## Search over pressure for a chosen lattice parameter a of MgCu2 (cubic Laves)

I search for the pressure that gives MgCu2 (cubic Laves) a lattice parameter a of 6.84 Å (tolerance 0.01 Å), calculating with PBE in SIESTA 5.4.2. The settings available to me are 0, 5, 10 and 15 GPa, and no others.

The first setting I try is 15 GPa. Result: 6.76 Å. The last result is too low, and pressure usually shortens the lattice parameters. I therefore chose 5 GPa as the next setting. Result: 6.92 Å. Taking the last two points as a straight line puts the target at roughly 10.0 GPa, so I go to 10 GPa, the nearest setting. It gives 6.84 Å. That is inside the tolerance, and I need no further runs.